**Looking for the right formation energy among crystals with the rock-salt structure that contain phosphorus**

Out of 11 crystals with the rock-salt structure that contain phosphorus, which one has a formation energy of -1.622 eV/atom, within 0.060 eV/atom? We calculate formation energy one candidate at a time with MACE-MPA-0 in MACE 0.3.16. The table below collects the volume per atom of the candidates, as found in earlier calculations.

```
candidate	volume per atom (Å³)
CrP	13.4
LaP	27.8
ScP	18.7
BP	10.3
SnP	21.4
InP	21.1
NbP	15.2
AlP	16.2
TiP	15.0
YP	22.8
MoP	14.8
```

Here's a helpful pattern: among crystals with the rock-salt structure that contain phosphorus, the volume per atom and the formation energy tend to move in opposite directions. A larger volume per atom mostly means a lower formation energy.

Our first calculation is for NbP, and it gives -0.594 eV/atom.

Too high. Next is SnP, whose volume per atom is larger at 21.4 Å³, and it gives -0.014 eV/atom.

So SnP took us further from the target, even though volume per atom said otherwise. Volume per atom is only a rough guide, and the search continues. Since the result is above the target, we pick LaP with its larger volume per atom of 27.8 Å³. That gives -1.593 eV/atom.

LaP works, with -1.593 eV/atom. We needed three runs to find it.